The question: which of 9 crystals of two elements has an elastic constant C12 of 38 GPa, within 6 GPa? The elastic constant C12 is calculated with PBE in VASP, one candidate at a time.

The following table lists the volume per atom of the candidates. All values come from earlier calculations.

| candidate | volume per atom (Å³) |
|---|---|
| GaAs (wurtzite) | 23.72 |
| PrMg3 (Fm-3m) | 25.39 |
| HfC (zinc blende) | 16.01 |
| CdCl2 (I-42d) | 34.43 |
| CoCl2 (I-42d) | 27.82 |
| Li3Pb (Fm-3m) | 18.99 |
| CoCu3 (Fm-3m) | 11.80 |
| RbH (rock salt) | 27.66 |
| Mn4P (Pm-3m) | 16.06 |

Earlier results for crystals of two elements show a trend. Those with a larger volume per atom mostly have a lower elastic constant C12. We use this to guide the choice.

We start with CoCl2. The result is 1 GPa. We are below the target. We pick a crystal with a smaller volume per atom. That is GaAs, with 23.72 Å³, and it gives 38 GPa. That crystal meets the target of 38 GPa. The search ends after two runs.